Searching crystals of two elements for a wanted Debye temperature

Goal: among 11 crystals of two elements, one with a Debye temperature of 208 K, within 20 K. I run PET-OMat-S in UPET on the candidates one after the other. Earlier calculations give the following volumes per atom for the candidates:

```
candidate    structure  volume per atom (Å³)
RuP2              Pnnm                  14.7
SrO          rock salt                  17.6
FeRu3         P6_3/mmc                  12.9
NaAs        P2_12_12_1                  24.9
Co2Os             C2/c                  11.7
Si3N4            Fd-3m                   8.4
HfZn2      cubic Laves                  16.5
Mn4P             Pm-3m                  17.0
LuH2          fluorite                  10.5
Ga3Ge2          P4/mbm                  20.1
WB2             P6/mmm                   8.9
```

For crystals of two elements, earlier results suggest that when the volume per atom is larger, the Debye temperature is mostly lower. That guides my next pick.

Starting with Co2Os, I get a Debye temperature of 442 K.

Too high. I moved to HfZn2, whose volume per atom is larger (16.5 Å³), and got 325 K.

The last two results point, along a straight line, to a volume per atom near 21.3 Å³. I ran Ga3Ge2, whose volume per atom is 20.1 Å³, and got 210 K.

Good enough: this crystal meets the target, and it took three runs.